Calculations with r2SCAN in VASP 6.6.1 are used to find the biaxial strain in the (100) plane at which the volume per atom of PdPt3Si3Ge (Pm) comes to 15.635 Å³, allowing a deviation of 0.040 Å³. Calculations can be performed only at the following settings: -1.5, 0, +1.5 and +3 %.

At 0 %, the starting point, the result is 15.362 Å³. The value obtained so far is too low. Since stretching a crystal usually gives it more volume, the next run is made at +3 %, which gives 15.886 Å³. Drawing a straight line through the two most recent results, one expects the target at roughly +1.6 %. At +1.5 %, the nearest setting to this, the value is 15.609 Å³. This result agrees with the target of 15.635 Å³ within the tolerance, and the search ends after three runs.